The task is to find the strain along [001] under uniaxial stress that brings the mean nearest-neighbour distance of InSb (Pmna) to 3.021 Å, within 0.002 Å, using PBEsol in the unnamed plane-wave code. Before guessing, remember that the setting can only be -3, -1.5, 0, +1.5 and +3 %, because those are the runs we are able to do.

The first run, at 0 %, gives 3.001 Å. Too low, then. With a single point there's no telling which direction helps, so we try +1.5 % and get 2.993 Å. Put a straight line through the last two results and it crosses the target around -3.8 %. The closest setting on offer is -3 %, which gives 3.034 Å. A linear estimate from the last two runs points to about -1.6 %. Taking the nearest available setting, -1.5 %, we get 3.021 Å. That is within the tolerance, so we stop.